The search covers 14 crystals of three elements. Target: a maximum zone-centre phonon frequency without LO shift of 141.6 cm⁻¹, within 30.0 cm⁻¹. Each run is one PBEsol calculation in the unnamed code for one candidate. The table lists the bulk modulus for each candidate. These values come from earlier calculations.

<table>
<tr><th>candidate</th><th>bulk modulus (GPa)</th></tr>
<tr><td>Ca3InO (Pm-3m)</td><td>53.05</td></tr>
<tr><td>Ni6SiGe2 (P-62m)</td><td>187.32</td></tr>
<tr><td>GaIn6Sb7 (R3)</td><td>43.89</td></tr>
<tr><td>ZnBe6Ni (R-3m)</td><td>139.81</td></tr>
<tr><td>Ti3NbSi4 (Pmm2)</td><td>154.67</td></tr>
<tr><td>Si4SnC5 (P3m1)</td><td>198.06</td></tr>
<tr><td>GaIn5Sb6 (P3m1)</td><td>43.13</td></tr>
<tr><td>Ti3WSi4 (Pmm2)</td><td>164.04</td></tr>
<tr><td>MoSiC2 (R3m)</td><td>223.86</td></tr>
<tr><td>Ga2In5Sb7 (R3m)</td><td>44.27</td></tr>
<tr><td>AlInIr6 (P4/mmm)</td><td>290.68</td></tr>
<tr><td>KDyTe2 (R-3m)</td><td>28.34</td></tr>
<tr><td>B4PN3 (P3m1)</td><td>252.73</td></tr>
<tr><td>TiVC (P4/nmm)</td><td>220.07</td></tr>
</table>

In crystals of three elements, bulk modulus and maximum zone-centre phonon frequency without LO shift mostly rise together: a higher bulk modulus goes with a higher maximum zone-centre phonon frequency without LO shift. Earlier results show this, and we use it here. We calculate GaIn5Sb6 first. It gives 198.3 cm⁻¹. The result is above the target. Next: a crystal with a lower bulk modulus, namely KDyTe2 (28.34 GPa). Result: 136.7 cm⁻¹. This crystal meets the target of 141.6 cm⁻¹. The search ends after two runs.